The task is to find the pressure at which LaCu2 (P6/mmm) has a mean nearest-neighbour distance of 2.7215 Å, give or take 0.0010 Å. We use PET-OMat-S in UPET 0.3.1 and try one setting after another. Only 0, 1, 2 and 3 GPa are available as settings for the runs, and any answer must be chosen from among them.

We begin with a first run at 1 GPa, which gives 2.7118 Å.
Because the current value is too low, we need to push it the other way. Here a basic physical fact helps: pressure usually brings the atoms closer together. Following it, we choose 0 GPa and obtain 2.7221 Å.
That result is close enough to the target, 2.7215 Å, and the search ends after two runs.
Between the runs, the value would pass through exactly 2.7215 Å at about 0.06 GPa, according to interpolation.